For GeSnTeS (P4/mmm), the volume per atom depends on the pressure. Using LDA in CP2K, we search for the pressure that gives 23.475 Å³, within 0.100 Å³. Consider only 0, 2, 4 and 6 GPa, since runs at any other setting are not possible here.

The run at 0 GPa returns 24.862 Å³. With the value too high, the next setting is chosen on the side indicated by the fact that pressure lowers the volume per atom. This is 4 GPa, and the result is 23.413 Å³. The tolerance is satisfied, and the search is complete.